The question addressed was which of 14 crystals that contain cadmium would have an effective electron mass of 0.13 mₑ with a tolerance of 0.02 mₑ. Calculations with PBE in VASP were performed on one candidate at a time. Earlier calculations had already provided the band gap for each candidate, as shown below.

| candidate | structure | band gap (eV) |
|---|---|---|
| Mg3Cd3P4 | P-42m | 0.32 |
| Cd5Te2SeS2 | I-4m2 | 0.40 |
| CaLa4CdSe8 | I-4 | 1.29 |
| MgZn3CdS5 | R3m | 1.58 |
| Zn2Cd2TeS3 | Pmm2 | 0.39 |
| MgIn2Cd2SiO8 | Cm | 1.05 |
| MgIn4CdSe8 | F-43m | 0.33 |
| MgCd3S4 | Amm2 | 1.46 |
| Sc2CdTe4 | I-4 | 1.40 |
| ZrCdB2O6 | R-3 | 3.77 |
| Zn3CdTe2SeS | Cm | 0.66 |
| GaInCdSe4 | I-4 | 1.11 |
| Mg2Cd2TeSe3 | Pmm2 | 1.01 |
| Mg3ZnCd2O6 | C2/m | 1.35 |

Among crystals that contain cadmium, a larger band gap had been found mostly to go with a larger effective electron mass in earlier results. The search made use of this trend. MgZn3CdS5 was calculated first, and its effective electron mass was found to be 0.17 mₑ. The value lay above the target, so the search moved to a smaller band gap. For Mg3ZnCd2O6, with 1.35 eV, the calculation gave 0.22 mₑ. For Mg3ZnCd2O6, the result moved in the wrong direction, so the band gap alone did not determine the outcome. Being too high, the result led to the choice of Mg2Cd2TeSe3, a crystal with a smaller band gap of 1.01 eV, which yielded 0.13 mₑ. This result identified the crystal that had been sought, after three runs.